### Selection from crystals that contain sulfur by longitudinal speed of sound

The longitudinal speed of sound is to be calculated, candidate by candidate, for 17 crystals that contain sulfur until one matches 4.33 km/s within 0.09 km/s. All runs use LDA in the unnamed code. Known values of mean atomic mass for the candidates are as follows.

| candidate | structure | mean atomic mass (u) |
|---|---|---|
| Ge2SeS3 | R-3m | 53.4 |
| Hg6TeSe3S2 | P3m1 | 136.0 |
| InMo3S3 | P6_3/m | 71.3 |
| Y2Te2S | P-6m2 | 93.0 |
| Zn5CdS6 | P3m1 | 52.6 |
| Mn3ZnS4 | Pm-3m | 44.8 |
| GeSnSeS3 | C2/m | 61.1 |
| Ge3SnSe2S6 | R-3m | 57.2 |
| InPS4 | I-4 | 45.7 |
| FeRuS4 | P2/m | 47.5 |
| Zn5CdS5O | P3m1 | 51.3 |
| Zn2HgSeS2 | Cm | 79.1 |
| Cd6TeSe3S2 | P3m1 | 91.9 |
| PbS | rock salt | 119.6 |
| GeSn3Se2S6 | C2/m | 64.9 |
| Ba4SeS7 | P1 | 71.1 |
| BiPS4 | I-4 | 61.4 |

Guided by earlier results for crystals that contain sulfur, in which the longitudinal speed of sound is mostly lower where the mean atomic mass is higher, the search proceeds accordingly.

We start with Hg6TeSe3S2, which gives 3.06 km/s. To raise the result, the search moves to a lower mean atomic mass with PbS (119.6 u), which gives 3.73 km/s. The result falls short of the target. We turn to Y2Te2S, whose mean atomic mass is lower at 93.0 u, and obtain 3.99 km/s. From a straight line through the latest two points, the target corresponds to a mean atomic mass of about 58.2 u. We calculate Ge3SnSe2S6 (57.2 u), the closest match, and obtain 4.44 km/s. Drawing a straight line through the last two results suggests a mean atomic mass near 66.0 u. The nearest remaining candidate is GeSn3Se2S6 (64.9 u), giving 4.16 km/s. Linear estimation gives a mean atomic mass of about 60.2 u for the target. Among the candidates left, GeSnSeS3 lies nearest at 61.1 u, and its result is 4.29 km/s. With the target of 4.33 km/s met, this crystal is the one sought, found after six runs.